Memo: biaxial strain in the (0001) plane needed to reach a target volume per atom for TaV2MoCN3 (P3m1)

The task is to locate the biaxial strain in the (0001) plane at which TaV2MoCN3 (P3m1) reaches a volume per atom of 9.94 Å³, with a tolerance of 0.04 Å³. Calculations were done with PBE in the unnamed plane-wave code. Only the following settings can be checked: -2.4, -1.2, 0, +1.2 and +2.4 %.

Run 1 was made at 0 % and gave 9.74 Å³. The value so far is too low. Since stretching a crystal usually gives it more volume, the next run moves to +1.2 %, which gives 9.93 Å³. The result meets the target (9.94 Å³) within tolerance. Search complete.